We seek the share of In replaced by Al at which Ga2In6Te3Se5 (Pm) has a band gap of 2.27 eV, to within 0.01 eV. The band gap is calculated with PBE0@PBE using GPAW. The crystal structures were relaxed beforehand with r2SCAN+D3(BJ). Consider only 0, 16.7, 66.7, 83.3 and 100 %, since runs at any other setting are not possible here.

At 0 %, the calculation yields 1.41 eV.

At the outermost setting the value is too low. The remaining candidates all lie on one side, and the next is 16.7 %. This run gives 1.66 eV.

From the last two runs, a linear estimate gives 57 %. The run at the nearest setting, 66.7 %, yields 2.18 eV.

The value moved toward the target but did not reach it, so we continue to 83.3 %. The result is 2.24 eV.

The change was in the right direction but insufficient. Continuing to 100 % gives 2.27 eV.

The tolerance is satisfied, and the search is complete.